The aim is to determine the pressure for which CaC2 (I4/mmm) attains a mean nearest-neighbour distance of 1.6796 Å, within a tolerance of 0.0030 Å. The calculations are carried out in GPAW 26.7.0 with SCAN. Calculations are available only at the following settings: 0, 5, 10 and 15 GPa.

The first run, at 0 GPa, gives 1.6900 Å.

So far the result is too high. It is known that pressure usually brings the atoms closer together. The search therefore moves to 10 GPa, which yields 1.6602 Å.

A straight line through the last two runs reaches the target at about 3.5 GPa. The nearest available setting is 5 GPa, which gives 1.6737 Å.

No available setting meets the tolerance. The target of 1.6796 Å lies between the results for the neighbouring settings 0 GPa and 5 GPa, but neither is close enough. The closer of the two is 5 GPa, with 1.6737 Å. Linear interpolation between the two results reaches the target at about 3.2 GPa.